This section shows how the biaxial strain in the (001) plane needed for a band gap of 0.751 eV in Si5SnC6 (Pm) can be found by calculation. We accept a deviation of 0.010 eV and use PBEsol in VASP 6.6.1. It should be kept in mind that runs are possible at -1.5, -0.75, 0, +0.75 and +1.5 % and at no other settings.

To begin with, we try 0 %, and the result is 0.811 eV.
Because the value is too high and one run gives no sense of direction, we make a second run, at +1.5 %. This gives 0.930 eV.
Assuming a straight line through the two most recent points, we expect the target at about -0.76 %. The run at -0.75 %, the nearest available setting, gives 0.754 eV.
This lies within the tolerance, and we stop the search at this point.